## Tuning the minimum direct gap of C (R-3) by thickness of a hydrogen-capped film with (10-11) faces

We ask at which thickness of a hydrogen-capped film with (10-11) faces the minimum direct gap of C (R-3) reaches 5.026 eV, within 0.020 eV. HSE06@PBE calculations in GPAW answer this. The crystal structures were relaxed with r2SCAN beforehand. Calculations are available only at 3.9, 7.1, 10.2 and 13.4 Å.

A first run at 3.9 Å yields 5.259 eV.

The search began at an end of the available settings. That result exceeds the target. The next candidate is 10.2 Å, on the only side left. It yields 5.028 eV. The target is reached within the tolerance. In total, two runs were made.